## Finding the biaxial strain in the (100) plane that gives Si3Sn2 (Imm2) a chosen density

We look for the biaxial strain in the (100) plane at which the density of Si3Sn2 (Imm2) reaches 4.176 g/cm³, within 0.004 g/cm³, using MACE-MPA-0 in MACE. The available settings are -1, -0.5, 0, +0.5 and +1 %, and runs are limited to these.

We start at 0 % and obtain 4.135 g/cm³.

So far the result is too low. Given that stretching a crystal usually lowers its density, -0.5 % is the natural next step, and it gives 4.155 g/cm³.

Linearly, the last two runs point to about -1.02 %. Running at -1 %, the nearest available, yields 4.175 g/cm³.

This lies within the tolerance of the target, so the search ends after three runs.